# Control of lattice parameter a in Si3Ge2SnC2 (Cmm2) by pressure

For Si3Ge2SnC2 (Cmm2), the pressure is sought at which the lattice parameter a equals 6.2582 Å to within 0.0070 Å. Each run uses PET-OMat-S in UPET. The available settings are limited to 0, 2.5, 5 and 7.5 GPa.

At 0 GPa, the first run yields 6.3601 Å.
So far the value is too high. The next setting, 5 GPa, is chosen on the side indicated by the fact that pressure usually shortens the lattice parameters, and it gives 6.2627 Å.
The target value 6.2582 Å is reached within the tolerance, which ends the search.